Matching a target ionisation energy among films that contain antimony

To find which of 11 films that contain antimony came to an ionisation energy of 3.19 eV, within 0.10 eV, candidates were calculated singly in CP2K with PBEsol. Before these calculations, all structures had been relaxed with r2SCAN. Earlier calculations had given the band gap for each candidate, listed in the table below.

```
candidate           crystal structure    film  band gap (eV)
BaCdSbF(100)                   P4/nmm   6.8 Å            0.4
Al4GaSb2As3(11-20)                R3m   4.2 Å            1.6
LiSbO3(11-20)                     R-3   5.2 Å            1.9
Ga2BSbAs2(11-20)                 P3m1   9.7 Å            0.6
Al2InSb3(100)                   I-4m2  11.1 Å            0.5
Al2SbAs(11-20)                   P3m1  12.5 Å            1.0
BaSrCa2Sb2O(100)                 I4mm   4.8 Å            0.9
Al3SbPN(010)                       Cm   7.3 Å            1.1
SrCaSb(100)                    I4/mmm   4.8 Å            0.3
Ga2SbAs(11-20)                   P3m1   8.3 Å            1.0
Al3Ga2Sb4P(11-20)                 R3m   8.5 Å            0.7
```

The choice of candidates followed earlier results for films that contain antimony, in which a larger band gap mostly came with a higher ionisation energy.

The search began with Al3SbPN(010), which gave 5.00 eV.

The result was too high, so a crystal with a smaller band gap was taken next: BaCdSbF(100), whose band gap is 0.4 eV. It gave 3.17 eV.

With this result the crystal sought was found, and no further candidates were calculated.